## Reaching a target ionisation energy for GaBAs2 (R3m) by varying the thickness of a film with (11-20) faces

This section asks which thickness of a film with (11-20) faces gives GaBAs2 (R3m) an ionisation energy of 4.713 eV, within 0.050 eV. Each run is a PBE calculation in GPAW. The choice is restricted to the settings 3.7, 7.5, 11.2 and 14.9 Å, since runs are possible at these values only.

A first calculation at 3.7 Å yields 5.459 eV. With the first run already at an end of the range and its value too high, there was just one direction left to go. Moving that way to 11.2 Å gave 4.708 eV. This meets the tolerance, and the search ends here, having taken two runs in total.